Here is a search problem. For LaTaTe (P4/nmm), at which pressure does the mean nearest-neighbour distance come to 3.044 Å within 0.004 Å? The runs use PBE in VASP. For this exercise, a calculation can be done at 0, 2, 4 and 8 GPa, but not in between or beyond these values.

Our first try is at 8 GPa, and it comes out at 2.987 Å. The value so far is too low. Since pressure usually brings the atoms closer together, the next setting should be 2 GPa. It gives 3.036 Å. We moved in the right direction, just not far enough. The next run, at 0 GPa, gives 3.054 Å. No setting meets the target. The neighbouring settings 0 GPa and 2 GPa give results on either side of 3.044 Å, yet both miss the tolerance. Of the two, 2 GPa comes closest with 3.036 Å. Drawing a straight line between them, we would expect the target at about 1.1 GPa.